Using SevenNet-0 in SevenNet 0.13.0, we calculate the maximum zone-centre phonon frequency without LO shift of 14 crystals of space group Cm one at a time until we find one that reaches 128 cm⁻¹ within 30 cm⁻¹. Earlier calculations provide the volume per atom for each of the candidates, and we collect these values in the table that follows.

```
candidate    volume per atom (Å³)
In6Sb2AsP3                   30.2
Al4GaB3As8                   19.7
Ge3SnTe3Se                   28.6
Si7Ge4C                      19.4
Fe2Co3Ni                     10.9
MgZn2CdS4                    22.4
Lu2HfSiO7                    14.2
Ga2In2SbP3                   25.6
GeSnSb4Te8                   35.6
La2SiGeO7                    15.6
MgGe2PbN4                    14.4
Cd2Pb8Te5S5                  30.7
TaW2CN2                      10.7
TaWMo2P4                     14.9
```

Our choice is guided by earlier results for crystals of space group Cm, in which a larger volume per atom mostly went along with a lower maximum zone-centre phonon frequency without LO shift. We start with La2SiGeO7, whose maximum zone-centre phonon frequency without LO shift comes out as 930 cm⁻¹. This is too high, so a crystal with a larger volume per atom is chosen next: GeSnSb4Te8, with a volume per atom of 35.6 Å³. It gives 146 cm⁻¹. This crystal thus meets the target of 128 cm⁻¹ within the tolerance, and the search is complete after two runs.